Using SevenNet-0 in SevenNet, we calculate the volume per atom of 10 crystals of space group P3 one by one until a value of 20.4 Å³, within 0.5 Å³, is found.

The mean atomic mass of each candidate is already known and is listed below.

```
candidate   mean atomic mass (u)
Si3SnO8                     27.6
Ta3VCr2C6                   64.2
TiTa3Cr2C6                  63.9
Ti2GeSnO8                   34.6
Na2PBrO8                    23.7
Si2GeSnO8                   31.3
Ta3NbCr2N6                  68.6
Na2PClO8                    20.0
Ta3NbCr2C6                  67.7
HfSi2SnO8                   40.1
```

Earlier results for crystals of space group P3 show that those with a higher mean atomic mass mostly have a smaller volume per atom. This guides the choice of candidates.

We start with Ti2GeSnO8, which gives 23.8 Å³. This is above the target, so a crystal with a higher mean atomic mass is next: HfSi2SnO8, with 40.1 u. It gives 20.3 Å³. It is the crystal that was looked for, and the search ends here.